A formation energy of −0.56 eV/atom, within 0.10 eV/atom, is looked for among 13 crystals of space group P2_1. Candidates are calculated singly with PBEsol in SIESTA. Already available for all candidates is the mean atomic mass, as listed below.

```
candidate  mean atomic mass (u)
SiGeN2O                    28.9
YNbO4                      41.0
InCo2As                    76.9
Pt2Bi3P                   174.7
InCo2P                     65.9
Pt2Bi3As                  182.0
Pt2Bi3Sb                  189.8
Nb2SeCO2                   51.5
YTaO4                      55.6
NiRuSi2                    54.0
GaFe2P                     53.1
GaOs2P                    120.3
Ni2SiGe                    54.5
```

Earlier results for crystals of space group P2_1 show that those with a higher mean atomic mass mostly have a higher formation energy. This was used to guide the choice of candidates. For Nb2SeCO2, the first candidate, a formation energy of −1.16 eV/atom is calculated. The result is below the target. InCo2As, whose mean atomic mass is higher (76.9 u), is calculated next, and 0.05 eV/atom is obtained. The linear estimate from the last two results is a mean atomic mass of about 64.1 u. The remaining candidate nearest to that is InCo2P, at 65.9 u, and it gave −0.17 eV/atom. The value lies above the target, and a candidate with a lower mean atomic mass is taken: GaFe2P (53.1 u), which gives −0.37 eV/atom. Search outcome: no match. According to the guiding rule and the values computed so far, the wanted crystal should have a mean atomic mass in the range 51.5 u to 53.1 u. No candidate left untested falls within this range. The closest value, −0.37 eV/atom, was given by GaFe2P.